Selecting from films with (001) faces by density of states near the Fermi level

Among 9 films with (001) faces, which one has a density of states near the Fermi level of 1.03 states/eV per atom (within 0.03 states/eV per atom)? We compute candidates singly with PBE in CP2K. From earlier calculations we already know the mean nearest-neighbour distance of every candidate. The table collects these values.

```
candidate      crystal structure                     film  mean nearest-neighbour distance (Å)
Zr3CN2(001)               I4/mmm                    6.9 Å                                 2.26
Al2Ni(001)                  Immm                    8.0 Å                                 2.57
Pt(001)                      fcc                   21.8 Å                                 2.79
AlNi2Sn(001)                   –  10 Å, Sn at the surface                                 2.49
AlMoGe(001)                    –   8 Å, Al at the surface                                 2.65
ScSe(001)                      –   8 Å, Sc at the surface                                 2.63
NbCrC2(001)                    –   9 Å, Cr at the surface                                 2.09
TiW2(001)                   Fmmm                   13.3 Å                                 2.69
AlNi4Ge3(001)                  –  12 Å, Al at the surface                                 2.35
```

Earlier results for films with (001) faces show that those with a larger mean nearest-neighbour distance mostly have a higher density of states near the Fermi level. We use this to guide the choice. We start with AlMoGe(001), which gives 0.85 states/eV per atom. That is too low, so we take a crystal with a larger mean nearest-neighbour distance: TiW2(001), with 2.69 Å. It gives 1.05 states/eV per atom. The result satisfies the target 1.03 states/eV per atom, so the search ends here. It takes two runs.